Screening crystals with the cubic perovskite structure by mean nearest-neighbour distance

Our task is to find, among 11 crystals with the cubic perovskite structure, a crystal with a mean nearest-neighbour distance of 3.218 Å, within 0.020 Å. Each candidate gets its own CHGNet 0.3.0+D3(BJ) calculation in the chgnet package. For each candidate, the mean atomic mass is already known. Here it is:

\begin{tabular}{lr}
\hline
candidate & mean atomic mass (u) \\
\hline
CsPbF3 & 79 \\
CsCdF3 & 60 \\
CsPbBr3 & 116 \\
BaZrO3 & 55 \\
RbMnF3 & 39 \\
RbCdF3 & 51 \\
CaSiO3 & 23 \\
KNiF3 & 31 \\
BaSnO3 & 61 \\
KCdF3 & 42 \\
LaAlO3 & 43 \\
\hline
\end{tabular}

For crystals with the cubic perovskite structure, earlier results tell us something useful: when the mean atomic mass is higher, the mean nearest-neighbour distance is mostly larger too. So we let the mean atomic mass steer the search.

First up is LaAlO3. It comes out at 2.048 Å.

Too low. We move to a higher mean atomic mass and take CsPbBr3, whose mean atomic mass is 116 u. It gives 3.223 Å.

Here we find it: this is the crystal we are after.